Which of 10 crystals that contain oxygen has a density of 4.682 g/cm³, within 0.200 g/cm³? We calculate the density with r2SCAN in VASP 6.6.1, one candidate at a time.

For all candidates, the mean atomic mass is known in advance:

```
candidate      structure  mean atomic mass (u)
HfGeO4            I4_1/a                    53
HfWO4              P2_13                    71
Ti3GeO8             Pmmm                    29
HgPb2B2O6           R-3m                    67
CaTi2SnO6           P4mm                    35
Cs2O                Pnma                    94
NaSbO3               R-3                    39
ZrSi2Ge4SnO16         Cm                    34
KYZr2O6           P4/mmm                    41
Ba2CuAg3O4          C2/m                    73
```

For crystals that contain oxygen, earlier results suggest that the density is mostly higher where the mean atomic mass is higher. We use this as a guide. HgPb2B2O6 is the first candidate. Its result is 8.259 g/cm³. The result lies above the target, so we pick CaTi2SnO6, whose mean atomic mass of 35 u is lower. Its result is 4.615 g/cm³. This matches the target of 4.682 g/cm³ within the tolerance, so this crystal is the one we were looking for, found after two runs.